Biaxial strain in the (100) plane as a control parameter for the mean nearest-neighbour distance of AlIn3Sb4 (Pmm2)

The target is a mean nearest-neighbour distance of 2.735 Å for AlIn3Sb4 (Pmm2), with an accepted deviation of 0.002 Å. The required biaxial strain in the (100) plane is found from a series of PBEsol calculations in VASP. Calculations can be performed only at -1.5, -0.75, 0, +0.75 and +1.5 %.

At 0 %, a value of 2.746 Å is obtained in the first run. Because stretching a crystal usually moves its atoms apart and the current value is too high, -1.5 % is chosen for the next run. It yields 2.726 Å.

A linear estimate places the target at about -0.83 %. Since -0.75 % is the nearest setting available, the next run is made there, with a result of 2.736 Å. The target is thereby met within the tolerance, so no further runs are made.